Among 11 crystals with the zinc-blende structure, a crystal with a minimum direct gap of 1.229 eV, within 0.100 eV, was sought. Candidates were calculated one after another with AM05 in Quantum ESPRESSO.

The volume per atom of each candidate was known from earlier calculations and is listed in the table below.

```
candidate	volume per atom (Å³)
AlSb	29.32
CdTe	34.85
RuSi	18.16
AlAs	23.02
SrO	21.53
AlP	20.61
PbTe	47.55
BP	11.57
ZnTe	28.16
MgTe	33.83
SiC	10.37
```

Since earlier results for crystals with the zinc-blende structure had mostly paired a larger volume per atom with a smaller minimum direct gap, this relation was used to pick the next candidate.

The search started with AlSb, for which the result was 1.462 eV.

This was too high, so a crystal with a larger volume per atom came next: MgTe, with 33.83 Å³. It gave 2.422 eV.

Contrary to the rule of thumb, MgTe gave a result further from the target. The volume per atom evidently did not decide everything, and the search continued. Since the value was above the target, the search moved to a larger volume per atom with PbTe, at 47.55 Å³, which gave 1.191 eV.

This crystal was the one sought, and no further candidates were examined.